For HfN (rock salt), the pressure is to be found at which the density comes to 14.14 g/cm³, with a tolerance of 0.02 g/cm³. The runs are done with PBEsol in SIESTA. Runs may be carried out at 0, 1.5, 3 and 4.5 GPa, and at no other settings.

A starting run at 3 GPa yields 14.11 g/cm³.

Because pressure raises the density, a value that is too low indicates on which side the next setting should lie. The setting 4.5 GPa was taken and yielded 14.19 g/cm³. The target of 14.14 g/cm³ could not be met within the tolerance. It lies between the results for 3 GPa and 4.5 GPa, two neighbouring settings, of which 3 GPa comes closer with 14.11 g/cm³. Interpolating linearly between the two results, 14.14 g/cm³ is reached at about 3.6 GPa.